# Looking for the biaxial strain in the (001) plane that gives Ca3Hf3Cd2C2 (P-4m2) the wanted mean nearest-neighbour distance

At which biaxial strain in the (001) plane does the mean nearest-neighbour distance of Ca3Hf3Cd2C2 (P-4m2) come to 2.5319 Å, give or take 0.0020 Å? We answer this with CHGNet 0.3.0 runs in the chgnet package. The available settings are limited to -3, -1.5, 0, +1.5 and +3 %, and the answer must be sought among these.

The first run, at +1.5 %, gives 2.5351 Å. With the value too high and knowing that stretching a crystal usually moves its atoms apart, we step over to −1.5 %. That run gives 2.5170 Å.

Target is somewhere between −1.5 % and +1.5 %. A run at 0 %, between the two, gives 2.5272 Å. Between 0 % and +1.5 %, which sit next to each other among the available settings, the result passes through 2.5319 Å, but neither run lands within the tolerance. We keep +1.5 % as the closest, at 2.5351 Å. Drawing a straight line between the two gives about +0.9 % for the target.